Question: at which biaxial strain in the (0001) plane does Zr3Si3N8 (P-6) reach an in-plane stress of -1.515 GPa, to within 0.400 GPa? The answer comes from PET-MAD-S 1.6 calculations run in UPET. The available runs cover -1.6, -0.8, +0.8 and +1.6 %, and nothing in between or beyond.

Starting at +1.6 %, we get 4.084 GPa. So far the result is too high. We know that more stretching needs more tensile stress, so the search moves to -0.8 %. That run gives -1.780 GPa. It is within the tolerance, so the search is done after two runs. By interpolation between runs, the setting for exactly -1.515 GPa is about -0.692 %.